The aim is to identify, among 8 crystals that contain arsenic, a crystal whose formation energy is −0.3779 eV/atom to within 0.0100 eV/atom. Candidates are calculated one after another with MACE-MPA-0+D3(BJ) using MACE 0.3.16. The candidates and their known mean atomic mass are as follows.

| candidate | structure | mean atomic mass (u) |
|---|---|---|
| Ga2In2Sb3As | R3m | 101.16 |
| Al2In2Sb3As | Pmm2 | 90.48 |
| Al4Ga2SbAs3P2 | P1 | 54.65 |
| Mn2CuAsSe4 | Cm | 70.53 |
| In7As2P3N2 | Cm | 76.75 |
| Al2SbAs | P3m1 | 62.66 |
| In6AsP5 | Cm | 76.56 |
| RbAsO2 | Pbcm | 48.10 |

The search draws on a tendency seen in earlier results for crystals that contain arsenic, where those with a higher mean atomic mass mostly also have a higher formation energy.

The first calculation, for Mn2CuAsSe4, yields −0.2298 eV/atom. The value is above the target. Next comes a crystal with a lower mean atomic mass: Al2SbAs, at 62.66 u. Its result is −0.2231 eV/atom. The result for Al2SbAs does not follow the rule of thumb and lies further from the target. The mean atomic mass alone is thus an incomplete guide. To bring the result down, a crystal with a lower mean atomic mass is chosen, namely Al4Ga2SbAs3P2 at 54.65 u, and it yields −0.3776 eV/atom. With this result the target of −0.3779 eV/atom is met within the tolerance, and this crystal is therefore the answer.